**WSi2 (I4/mmm): setting the strain normal to the plane through the choice of biaxial strain in the (001) plane**

I searched for the biaxial strain in the (001) plane that gives WSi2 (I4/mmm) a strain normal to the plane of -0.46 %, accepting a deviation of 0.10 %. All runs used MACE-MPA-0 with MACE 0.3.16. No settings other than -2, -1, +1 and +2 % can be used for the runs.

At -1 %, the calculation gives 0.47 %. Because a crystal that is stretched in a plane usually gets thinner across it, and the current value is too high, the appropriate next step is +1 %. The run there gives -0.48 %.

This meets the target within the tolerance. The search is complete after two runs. An interpolation between the runs places -0.46 % itself near +0.96 %.